The task is to find, among 14 crystals of space group P-6m2 that contain copper, a crystal whose c-axis Drude plasma energy is 5.79 eV within 0.09 eV. Calculations with PBEsol in VASP treat one candidate after another. Earlier calculations give the volume per atom of each candidate:

| candidate | volume per atom (Å³) |
|---|---|
| NiCu5 | 11.16 |
| Cu3Pt | 12.57 |
| Ni3Cu | 10.62 |
| Co2NiCu | 10.64 |
| Cu2SnSb | 18.65 |
| Co3Cu | 10.58 |
| Co2CuAg | 12.38 |
| InCu2Sb | 18.33 |
| Al2CuAg | 14.76 |
| CoCu2Ag | 12.63 |
| InCu5 | 13.38 |
| Cu2AgSb | 17.37 |
| CoNi2Cu | 10.62 |
| Cu2PdSn | 16.44 |

Previous work on crystals of space group P-6m2 that contain copper shows that their volumes per atom and c-axis Drude plasma energies mostly increase together, which guides the selection.

First comes InCu5, whose c-axis Drude plasma energy is 7.36 eV. The result is above the target. We turn to Co3Cu, whose volume per atom is smaller at 10.58 Å³, and obtain 5.21 eV. The last two results, joined by a straight line, reach the target at a volume per atom of about 11.34 Å³. Next comes NiCu5, the closest left at 11.16 Å³, which gives 5.85 eV. This result lies within the tolerance, which identifies the crystal being searched for.